## The longitudinal speed of sound across crystals that contain niobium and the search for a desired value

Among 15 crystals that contain niobium, we seek one whose longitudinal speed of sound is 7.1 km/s within 0.1 km/s, calculating candidates one by one with r2SCAN in VASP. For each candidate the mean nearest-neighbour distance has been computed before, and the results are set out here.

```
candidate                  mean nearest-neighbour distance (Å)
Nb6BiSb (Pm-3)                                          2.7103
Nb3Pt (Pm-3n)                                           2.6603
NbAs2 (C2/m)                                            2.6093
Nb2Co2SiGe (P-4m2)                                      2.4336
Nb4Co4Si3Ge (P-43m)                                     2.4236
Ta2NbP3 (P-3m1)                                         2.5175
ScNbB4 (P6/mmm)                                         2.0185
NbN (rock salt)                                         2.2246
BaNbO3 (cubic perovskite)                               2.2393
NbAl (Cmmm)                                             2.8221
Nb6SiPb (Pm-3)                                          2.6293
K2TaNbO6 (P4/mmm)                                       2.1666
Nb2O5 (Pmmn)                                            1.8574
NbN (WC type)                                           2.2460
Ba2TiNbO6 (Fm-3m)                                       2.1959
```

In earlier results for crystals that contain niobium, the mean nearest-neighbour distances and longitudinal speeds of sound have mostly moved in opposite directions, a larger mean nearest-neighbour distance usually meaning a lower longitudinal speed of sound. The selection follows this pattern.

We begin with K2TaNbO6, which gives 8.0 km/s.

To lower the result, a candidate with a larger mean nearest-neighbour distance is needed, and Nb4Co4Si3Ge (2.4236 Å) is calculated next, giving 7.1 km/s.

After two runs, Nb4Co4Si3Ge is found to meet the target of 7.1 km/s, with 7.1 km/s.